## Finding the biaxial strain in the (100) plane that gives NbCr2WN2 (P4/nmm) the wanted in-plane stress

This search looks for the biaxial strain in the (100) plane that gives NbCr2WN2 (P4/nmm) an in-plane stress of −7.6 GPa, within 0.8 GPa. All runs use PBE in the unnamed plane-wave code. The available settings are -1.5, -0.75, +0.75 and +1.5 %, and no others can be run.

At +1.5 %, the first calculation gives 7.2 GPa. Given that more stretching needs more tensile stress, and with the last value too high, the search moves on to +0.75 %. That run gives 3.7 GPa. Drawing a straight line through the last two results puts the target near −1.67 %. We run the closest setting, −1.5 %, and get −8.1 GPa. This falls inside the tolerance, so the search is finished.